### Search among crystals of space group Pm-3m that contain arsenic for a given density

This memo covers a search through 9 crystals of space group Pm-3m that contain arsenic for a density of 7.06 g/cm³, with a tolerance of 0.09 g/cm³. I run PET-OMAD-S calculations in UPET on one candidate at a time.

The mean atomic mass is already known for every candidate and is listed below.

| candidate | mean atomic mass (u) |
|---|---|
| Ca3SbAs | 63 |
| Y4AsP3 | 65 |
| Ge5As3 | 73 |
| La4As3P | 101 |
| Y4Bi3As | 132 |
| Sn4Sb3As | 114 |
| As | 75 |
| Sc4As3P | 54 |
| Y4As3P | 76 |

Among crystals of space group Pm-3m that contain arsenic, a higher mean atomic mass has mostly gone with a higher density in earlier results, so I chose the next candidate on that basis.

I began with As. Its density comes out as 6.36 g/cm³. Since the result is below the target, I picked a crystal with a higher mean atomic mass: La4As3P, at 101 u. It gives 5.91 g/cm³. This is against the rule of thumb: La4As3P lies further from the target than before. Other factors besides mean atomic mass play a part, so I keep searching. Since the result is below the target, I picked a crystal with a higher mean atomic mass: Y4Bi3As, at 132 u. It gives 7.64 g/cm³. A straight line through the last two points gives a target mean atomic mass of roughly 122 u. Among those left, Sn4Sb3As is closest at 114 u, and its result is 7.03 g/cm³. This crystal meets the criterion, so I stopped after four runs.